Adjusting the pressure to set the lattice parameter c of GaAuSe2 (P3m1)

For GaAuSe2 (P3m1), the goal is a lattice parameter c of 6.723 Å within 0.005 Å, and PET-OMat-S calculations in UPET are used to find the pressure that achieves it. Runs were possible at 0, 1, 2 and 3 GPa and at no other settings, which limits the question to these points.

The first run, at 0 GPa, gives 6.797 Å. The value so far was too high. Because pressure usually shortens the lattice parameters, the next run used 1 GPa, which gave 6.757 Å. A straight line through the last two runs reaches the target at about 1.8 GPa. The nearest available setting is 2 GPa, which gives 6.720 Å. This lies within the tolerance, so the search ends here.